Goal: a mean nearest-neighbour distance of 2.088 Å ± 0.030 Å among 10 crystals of space group P-4m2. Candidates are calculated one by one (PBE, VASP 6.6.1).

Already available for all candidates is the mean atomic mass:

| candidate | mean atomic mass (u) |
|---|---|
| Fe3Pd3Pt2 | 110 |
| Fe2CuAuAs2 | 87 |
| Fe2CuAuBi2 | 132 |
| Mn3Zn2Cr3C2 | 48 |
| Cs2Pb2Br3Cl3 | 103 |
| In4SbP2N | 82 |
| La2AgPbSb4 | 135 |
| Mn3IrP | 78 |
| Fe2CuAuSb2 | 103 |
| Fe2CuAuP2 | 72 |

Guide: for crystals of space group P-4m2, earlier results show a larger mean nearest-neighbour distance mostly where the mean atomic mass is higher. Fe3Pd3Pt2 comes first and yields 2.707 Å. The result is too high. Fe2CuAuP2, with the lower mean atomic mass of 72 u, follows and gives 2.310 Å. Linear estimate from the last two results: mean atomic mass about 51 u. Closest remaining: Mn3Zn2Cr3C2 at 48 u, result 2.096 Å. This is the crystal sought. The search took three runs.